Which strain along [001] under uniaxial stress gives In2O3 (Ia-3) a band gap of 0.91 eV, within 0.01 eV, is determined here by calculations with PBEsol in VASP 6.6.1. Runs could be performed at 0, +1.5, +3 and +4.5 % and at no other settings.

Starting at 0 %, the value obtained is 1.01 eV. With the first run placed at the extreme end of the range and its result too high, the search could only move in one direction. +1.5 % was therefore tried next, giving 0.97 eV.

Although the last step moved in the right direction, it fell short, and a run further on at +4.5 % gives 0.84 eV. On a straight line through the two latest results, the target falls at about +2.9 %, and the run at +3 %, the nearest available setting, gives 0.91 eV. That result is within the tolerance, and no further runs were needed.